## Strain normal to the plane of Si (diamond) as a function of biaxial strain in the (111) plane: locating a target value

The question addressed here is which biaxial strain in the (111) plane gives Si (diamond) a strain normal to the plane of 1.06 %, to within 0.10 %. Runs are carried out with EDIP in LAMMPS. Calculations can be run only at the following settings: -2, -1, +1 and +2 %.

Starting at -1 % yields 0.51 %.

The value so far is too low. Since a crystal that is stretched in a plane usually gets thinner across it, the next setting lies on the side this indicates, and -2 % gives 0.99 %.

The result is within tolerance, which concludes the search.